Calculations with LDA in VASP are used to determine the biaxial strain in the (001) plane at which Ta3N5 (Imm2) attains a minimum direct gap of 1.31 eV, to within 0.01 eV. Runs are possible at no settings other than -3, -1.5, 0, +1.5 and +3 %, so the question can be answered only to within the spacing of this set.

The first run, at -1.5 %, gives 1.34 eV. This is too high, and since a single run does not show which way to go, a second run is made at +1.5 %. It gives 1.26 eV.

A linear estimate from the last two results places the target at about -0.4 %, so the next run is made at 0 %, the closest setting available, and gives 1.31 eV. The result falls within the tolerance of the target, and the search is complete after three runs.